# Matching the volume per atom of ZrMoC2 (P4/mmm) to a goal through the biaxial strain in the (001) plane

Using PET-OMAD-S in UPET, we look for the biaxial strain in the (001) plane that brings the volume per atom of ZrMoC2 (P4/mmm) to 11.47 Å³, with a tolerance of 0.03 Å³. The available settings are limited to -1.5, -0.75, 0, +0.75 and +1.5 %.

We start at 0 % and get 11.31 Å³. Our current value is too low, and stretching a crystal usually gives it more volume. The search therefore moves to +1.5 %, which gives 11.59 Å³. From a straight line through the previous two runs, the estimate is about +0.86 %. The next run is at +0.75 %, as near to it as we can get, giving 11.45 Å³. This lies within the tolerance around the target of 11.47 Å³, and the search stops after three runs.

All the runs from this section are collected in the following table, in the order in which they were done.

```
strain (%)	volume per atom (Å³)
0	11.31
1.5	11.59
0.75	11.45
```